The task is to find, among 9 selenium-doped crystals, one whose change in volume per atom is 0.944 % within 0.200 %. Calculations use r2SCAN+SOC in the unnamed plane-wave code, one crystal at a time.

Candidates and their distance to the site's neighbours, known from earlier calculations:

```
candidate  crystal structure                      defect  mean distance to neighbours (Å)
SiO2                  P3_221  Se-doped, cell of 27 atoms                           2.2405
ZnO                 wurtzite  Se-doped, cell of 36 atoms                           2.2537
Cu2ZnSnS4                I-4  Se-doped, cell of 40 atoms                           2.4857
Ir3S8                    R-3  Se-doped, cell of 33 atoms                           2.4188
InAs               rock salt  Se-doped, cell of 32 atoms                           2.8882
ScS                rock salt  Se-doped, cell of 32 atoms                           2.7187
Ba3SiO5               I4/mcm  Se-doped, cell of 36 atoms                           2.2274
Ti2InN              P6_3/mmc  Se-doped, cell of 32 atoms                           2.3681
TaN                  WC type  Se-doped, cell of 36 atoms                           2.3906
```

Guide for selenium-doped crystals, from earlier results: a larger distance to the site's neighbours mostly comes with a smaller change in volume per atom. Calculated first, Se-doped InAs has a change in volume per atom of 0.368 %. To bring the value up, Se-doped ScS follows, whose distance to the site's neighbours of 2.7187 Å is smaller. Result: 0.976 %. With this result the search is complete: this crystal meets 0.944 %.